# The minimum direct gap across crystals that contain silicon and how to hit a target

Which of 14 crystals that contain silicon has a minimum direct gap of 1.9 eV, within 0.2 eV? We calculate the minimum direct gap for one candidate at a time with PBEsol in SIESTA. The geometries were taken from an earlier relaxation carried out with r2SCAN.

We already know the mean atomic mass of each candidate, collected in the table below.

| candidate | structure | mean atomic mass (u) |
|---|---|---|
| Zr3SiO8 | P-43m | 36 |
| Si3GeO8 | P3m1 | 24 |
| Hf2SiGeO8 | Cmm2 | 49 |
| La2Si2O7 | P2_1/m | 41 |
| Hf2TiSiO8 | Pm | 47 |
| Zn2Si2SbAsP2 | P1 | 56 |
| Si11Ge | C2 | 32 |
| ZrHf2SiO8 | Pm | 50 |
| Sr2HfSiO6 | Fm-3m | 48 |
| TiSi3O8 | P-4m2 | 22 |
| HfSi3Ge2N8 | Cc | 37 |
| HfTiSi2O8 | Pmmm | 34 |
| Si3CO8 | P3m1 | 19 |
| Si3SnO8 | Cmmm | 28 |

Looking at earlier results for crystals that contain silicon, a higher mean atomic mass usually comes with a smaller minimum direct gap. The search makes use of this.

1. First up is Si3CO8, which gives 5.2 eV.
2. Since the result is above the target, the next candidate should have a higher mean atomic mass. We pick Hf2TiSiO8 (47 u), which gives 1.8 eV.

So this crystal is the one sought, found in two runs.